### Controlling the net spin moment per atom of MnNi6Pt (P4/mmm) by pressure

At what pressure does the net spin moment per atom of MnNi6Pt (P4/mmm) reach 0.841 μB within 0.006 μB? Runs with PBE in VASP 6.6.1 settle this. Calculations are available only at 0, 5, 10 and 20 GPa, so the answer must be chosen from these settings.

The first run, at 0 GPa, gives 0.891 μB. The value from the first run, made at a limiting setting, exceeds the target. The search therefore continues on the only side left, where 5 GPa gives 0.854 μB. A further step in the same direction, to 10 GPa, gives 0.824 μB, the last one having fallen short of the target. No available setting meets the target. The results for 5 GPa and 10 GPa, which are neighbouring settings, bracket 0.841 μB, but neither lies within the tolerance. The closer is 5 GPa, with 0.854 μB, and a straight line between the two results reaches 0.841 μB at about 7.2 GPa.